To find the thickness of a film with (10-10) faces for which the minimum direct gap of LiBr (wurtzite) is 5.608 eV (within 0.020 eV), I ran a series of r2SCAN+rVV10 calculations in VASP 6.6.1. I took the geometries from a prior relaxation with PBEsol. Only 3.6, 7.2, 10.7 and 14.3 Å can be used as settings.

I started at 3.6 Å, which gives 6.086 eV. First run: an extreme setting, and the value is too high. There is nothing further out in that direction, so the search moves the other way. 10.7 Å gives 5.664 eV. The change was in the right direction but too small. Going further, to 14.3 Å, gives 5.621 eV. The value is within the tolerance, so the search was complete after three runs.